### Adjusting the thickness of a film with (001) faces to obtain the required minimum direct gap in SiGeN2O (P2_1)

The aim is to find the thickness of a film with (001) faces at which the minimum direct gap of SiGeN2O (P2_1) reaches 2.935 eV, to within 0.010 eV. This is answered with PBEsol calculations in VASP 6.6.1. Runs may be carried out at 4.8, 9.6, 14.4 and 19.3 Å, and at no other settings.

Starting at 4.8 Å yields 2.790 eV. The first run was made at one end of the range of settings, and its value came out too low. Only settings on one side of it therefore remain, so 14.4 Å was run next, giving 3.003 eV. The target therefore lies between the results at 4.8 Å and 14.4 Å, so the next run is at 9.6 Å, between the two. It gives 2.930 eV. With this the target of 2.935 eV is met to within tolerance, and no further runs are needed.